### HfNb3WC5 (R3m): finding the biaxial strain in the (0001) plane that gives a chosen mean nearest-neighbour distance

For HfNb3WC5 (R3m), the mean nearest-neighbour distance depends on the biaxial strain in the (0001) plane. Runs with PBEsol in VASP are used to find where it equals 2.2071 Å, within 0.0009 Å. The settings open to calculation are -1, -0.5, 0, +0.5 and +1 %.

The first run, at 0 %, gives 2.2135 Å.

The value so far is too high. It is known that stretching a crystal usually moves its atoms apart. The next setting is therefore -0.5 %, on the side this points to. It gives 2.2091 Å.

The value moved toward the target without reaching it. We therefore go on to -1 %, which yields 2.2047 Å.

The search therefore finds no suitable setting. The target of 2.2071 Å lies between the results of the adjacent settings -1 % and -0.5 %. Both lie outside the tolerance. The closer one is -0.5 %, which yields 2.2091 Å. Interpolating linearly between the two gives about -0.73 %.